In this exercise we ask at which share of Lu replaced by Zr the density of states near the Fermi level of LuB2 (P6/mmm) reaches 0.24 states/eV per atom, within 0.01 states/eV per atom. We answer the question with PBEsol calculations in ABINIT. Keep in mind that runs are available only at 0, 33.3, 66.7 and 100 %, so the answer has to be one of these values.

Our first run is at 66.7 %, and it comes out at 0.18 states/eV per atom. That is below the target, but one point is not enough to know in which direction to move. A second run at 33.3 % gives 0.25 states/eV per atom. This lies within the tolerance of the target, so the search ends here. An interpolation between the runs places the exact value of 0.24 states/eV per atom at about 38.1 %.